Using MACE-MPA-0 in MACE, we calculate the change in volume per atom of 10 point defects in crystals that contain mercury one at a time until one comes to 1.141 %, within 0.100 %. From earlier calculations, the candidates have these values of distance to the site's neighbours:

```
candidate	crystal structure	defect	mean distance to neighbours (Å)
Cd3Hg3Te4Se2	Cm	Al-doped, cell of 24 atoms	2.6951
Ag2HgSiSe2S2	C2	Sb-doped, cell of 32 atoms	2.5585
Zn3Cd2Hg3S8	P3m1	16.7% Au	2.4896
Zn3Hg3Te2Se3S	P31m	B-doped, cell of 36 atoms	2.2246
HgPd	P4/mmm	10% Au	2.9826
ZnHg3Se2S2	Pmm2	As-doped, cell of 32 atoms	2.5448
Cd3Hg3Te4S2	Pm	Sb-doped, cell of 24 atoms	2.7996
CdHgS2	R3m	Cu-doped, cell of 28 atoms	2.3293
BeCdHgSe3	P3m1	Ga-doped, cell of 24 atoms	2.6662
Ba2CuHgO4	P4/mmm	Li-doped, cell of 32 atoms	2.0511
```

For point defects in crystals that contain mercury, previous results suggest that the change in volume per atom is mostly larger where the distance to the site's neighbours is larger. The choice is guided by this.

The first candidate is Al-doped Cd3Hg3Te4Se2, with a change in volume per atom of -0.714 %. To bring the value up, we pick HgPd with 10% Au, whose distance to the site's neighbours of 2.9826 Å is larger. This yields 1.080 %. That matches 1.141 % within the tolerance, so this crystal is the one sought, found after two runs.